### The biaxial strain in the (010) plane at which TiSiO4 (Cmmm) reaches a chosen mean nearest-neighbour distance

Using PBE in VASP, we calculate the mean nearest-neighbour distance of TiSiO4 (Cmmm) at several values of the biaxial strain in the (010) plane until it reaches 1.8156 Å, within 0.0020 Å. Here the available settings are -1.6, -0.8, 0, +0.8 and +1.6 %, and results exist for no others.

The first run, at 0 %, gives 1.8403 Å.

We know that stretching a crystal usually moves its atoms apart. With the value so far too high, this tells us to continue with -0.8 %, and that run yields 1.8278 Å.

Taking the last two runs as points on a straight line puts the target at roughly -1.58 %. Running at -1.6 %, as near to that as the settings allow, gives 1.8145 Å.

This is within the tolerance, so the search ends here after three runs.